We search 13 nitrogen-doped crystals for a substitution energy of 4.8 eV, within 0.2 eV, calculating one candidate at a time with PBE in the unnamed code. The following table gives the change in volume per atom of every candidate, as found in earlier calculations.

| candidate | crystal structure | defect | change in volume (%) |
|---|---|---|---|
| Al2S3 | Cc | N-doped, cell of 30 atoms | -1.383 |
| SnC | P3m1 | N-doped, cell of 24 atoms | 0.322 |
| HfC | P6_3mc | N-doped, cell of 32 atoms | -0.727 |
| Si3GeSn2C4 | P3m1 | N-doped, cell of 40 atoms | 0.273 |
| SrAg4PbO4 | C2 | N-doped, cell of 30 atoms | 0.458 |
| Mg4ZnO5 | R-3m | N-doped, cell of 40 atoms | 0.362 |
| TaCrMoC3 | P3m1 | N-doped, +1% biaxial strain in the (0001) plane, cell of 24 atoms | 0.590 |
| Si2GeSnC2 | P3m1 | N-doped, cell of 36 atoms | 0.206 |
| TaNbO5 | P2_1/m | N-doped, cell of 28 atoms | 0.372 |
| TiO2 | P3_121 | N-doped, cell of 27 atoms | 0.902 |
| Zn2GeSnO6 | R3 | N-doped, cell of 40 atoms | 0.440 |
| LaYGeO5 | Pc | N-doped, cell of 32 atoms | 1.237 |
| TiB | Pnma | N-doped, cell of 32 atoms | -1.248 |

To decide which candidate to try, we rely on earlier results for nitrogen-doped crystals, in which those with a larger change in volume per atom mostly also have a higher substitution energy.

The first candidate is N-doped HfC, whose substitution energy comes out at -2.4 eV. Since the result is below the target, we turn to a crystal with a larger change in volume per atom, namely N-doped LaYGeO5 (1.237 %). It gives 4.8 eV. This is the crystal we were looking for, so the search ends here after two runs.